Selecting a crystal with a set Debye temperature from crystals that contain tin

Task: find which of 10 crystals that contain tin has a Debye temperature of 395.89 K, within 9.00 K. The Debye temperature is calculated for one candidate at a time with MACE-MPA-0 in MACE 0.3.16.

The following mean nearest-neighbour distances come from earlier calculations on the candidates.

```json
[
  {"candidate": "Si3Ge5Sn2C10 (C2)", "mean nearest-neighbour distance (Å)": 1.984},
  {"candidate": "Hf2GeSnO8 (Cmm2)", "mean nearest-neighbour distance (Å)": 1.994},
  {"candidate": "SiSn3O8 (C2)", "mean nearest-neighbour distance (Å)": 1.906},
  {"candidate": "Si6GeSn2C3 (Cm)", "mean nearest-neighbour distance (Å)": 2.067},
  {"candidate": "Ta4PtSnC4 (P3m1)", "mean nearest-neighbour distance (Å)": 2.137},
  {"candidate": "Si7Ge3SnC5 (Cm)", "mean nearest-neighbour distance (Å)": 2.038},
  {"candidate": "Si2GeSn (P-4m2)", "mean nearest-neighbour distance (Å)": 2.483},
  {"candidate": "Ni6Sn2BiSb (Pmm2)", "mean nearest-neighbour distance (Å)": 2.520},
  {"candidate": "Si6GeSn (R3m)", "mean nearest-neighbour distance (Å)": 2.417},
  {"candidate": "TiSnPb2O6 (P4/mmm)", "mean nearest-neighbour distance (Å)": 2.153}
]
```

Within crystals that contain tin, candidates with a larger mean nearest-neighbour distance have mostly shown a lower Debye temperature in earlier results, which directs the selection.

Starting with TiSnPb2O6, the result is 432.87 K.

To lower the result, Si6GeSn is tried, with a larger mean nearest-neighbour distance of 2.417 Å. It gives 398.63 K.

The crystal therefore meets the target 395.89 K, which completes the search.